Finding a crystal with the right density among crystals of two elements

We have 14 crystals of two elements and want the one whose density is 2.9 g/cm³, within 0.3 g/cm³. Each candidate gets its own PBEsol calculation in SIESTA, one after another.

Each candidate's mean atomic mass is already available, as listed here:

\begin{tabular}{lrr}
\hline
candidate & structure & mean atomic mass (u) \\
\hline
NiCu4 & R-3m & 62.6 \\
Ge3N4 & I-43d & 39.1 \\
SbAs & CsCl type & 98.3 \\
PdTe & rock salt & 117.0 \\
TaZn2 & cubic Laves & 103.9 \\
YSb & rock salt & 105.3 \\
CoS & NiAs type & 45.5 \\
PtRu5 & Pmmn & 116.7 \\
AlIn & rock salt & 70.9 \\
CoCu & CsCl type & 61.2 \\
Pb5P & R32 & 177.8 \\
CuAg & P2\_1/m & 85.7 \\
Mn3Ge & Cu3Au type & 59.4 \\
AlP & NiAs type & 29.0 \\
\hline
\end{tabular}

Among earlier results for crystals of two elements, those with a higher mean atomic mass mostly have a higher density, so that is what guides the choice here. Beginning with AlIn, we get a density of 5.0 g/cm³. The value lies above the target. A crystal with a lower mean atomic mass should help, so CoS (45.5 u) is next, giving 6.4 g/cm³. That went the wrong way: CoS takes us further from the target, which shows the mean atomic mass alone doesn't decide it. We keep going. We're above the target, so we pick AlP, whose mean atomic mass of 29.0 u is lower. That gives 3.0 g/cm³. So the search stops here, since this crystal is the one we were after, found after three runs.